## Selecting from crystals of space group P2 by band gap

Among 9 crystals of space group P2, we look for one with a band gap of 4.17 eV, within 0.20 eV. The band gap is calculated with r2SCAN in VASP for one candidate after another. The crystal structures used here had been relaxed beforehand with PBEsol. For every candidate the mean atomic mass is known beforehand, and we list it below.

| candidate | mean atomic mass (u) |
|---|---|
| Sr2Al5Ga3 | 51.9 |
| HfTi2SnO8 | 43.4 |
| Sc2TaNbO8 | 41.0 |
| AlCuW2O8 | 48.9 |
| YScTaNbO8 | 44.6 |
| ZnHgS2 | 82.5 |
| ZrHfSiGeO8 | 41.5 |
| Cu2AgPt | 107.5 |
| ZrHfSiO6 | 43.8 |

We let earlier results for crystals of space group P2 guide the choice. In those, a higher mean atomic mass mostly came with a smaller band gap.

1. Our first candidate, Sr2Al5Ga3, has a band gap of 0.00 eV.
2. Since we are below the target, we choose a crystal with a lower mean atomic mass. Sc2TaNbO8, at 41.0 u, gives 4.18 eV.

This crystal meets the requirement, which completes the search.